Screening of crystals that contain indium for a specified band gap

Which of 15 crystals that contain indium comes to a band gap of 2.353 eV, within 0.100 eV, was determined through successive WC calculations in SIESTA 5.4.2, one candidate per run. The atomic positions and cell shapes had been optimized beforehand with LDA.

Each candidate's mean atomic mass, which is known in advance, appears in the following table.

```
candidate    structure  mean atomic mass (u)
ScInN2            C2/m                  46.9
ScInN2          Pna2_1                  46.9
GaIn5As2P4          Pm                  76.5
AlGa2InS6           R3                  47.4
Sc2InN3         I4/mmm                  41.1
GaIn5As5P           Pm                  87.5
ScGa2InO6           R3                  39.5
GaInO3        P6_3/mmc                  46.5
Ga2InN3           P3m1                  49.4
Cs2In2Br3F3        R3m                  79.2
GaIn5As6            Pm                  91.1
Ga3InO6             R3                  42.0
GaInSbAs           R3m                  95.3
ScInN2        I4_1/amd                  46.9
ScAlInN3          C2/m                  38.1
```

In earlier results for crystals that contain indium, the band gap mostly falls as the mean atomic mass rises, and this relation guided which candidate came next. Starting with ScGa2InO6, the calculation gives a band gap of 2.969 eV. Too high a value calls for a higher mean atomic mass, so Ga2InN3, with 49.4 u, follows and gives 0.473 eV. A linear estimate from the two latest results places the target near a mean atomic mass of 41.9 u. The nearest remaining crystal is Ga3InO6 (42.0 u), which yields 2.314 eV. Its result meets the target of 2.353 eV within the tolerance, which identifies it as the crystal sought.